The task is to find the share of Pb replaced by Ba at which PbF2 (fluorite) has a Debye temperature of 261.9 K, within 3.0 K. Calculations with PBEsol in VASP provide the answer. Only the settings 0, 25, 50, 75 and 100 % are available for runs.

Run one uses 25 % and returns 237.6 K. The value is below the target. A single run gives no direction, so you try 0 % next and get 226.5 K. A straight line through the last two runs reaches the target at about 80 %. The nearest available setting is 75 %, which gives 263.9 K. The value is within the tolerance, and the search ends after three runs.

All runs from the steps above appear in the next table, in the order in which they were made.

| share replaced (%) | elastic Debye temperature (K) |
|---|---|
| 25 | 237.6 |
| 0 | 226.5 |
| 75 | 263.9 |